The biaxial strain in the (001) plane at which Zr2HfTiO8 (C222) reaches a target mean nearest-neighbour distance

We search for the biaxial strain in the (001) plane that sets the mean nearest-neighbour distance of Zr2HfTiO8 (C222) to 2.016 Å within 0.001 Å. Each run uses PBEsol in VASP 6.6.1. Calculations are available only at 0, +1.2, +2.4 and +3.6 %.

The first run, at 0 %, gives 2.005 Å. The current result is too low. It is known that stretching a crystal usually moves its atoms apart. This points to +2.4 %, which yields 2.012 Å. A linear estimate from the last two runs points to about +3.8 %. We run the closest available setting, +3.6 %. This yields 2.015 Å. This is within the tolerance, so no further run is needed.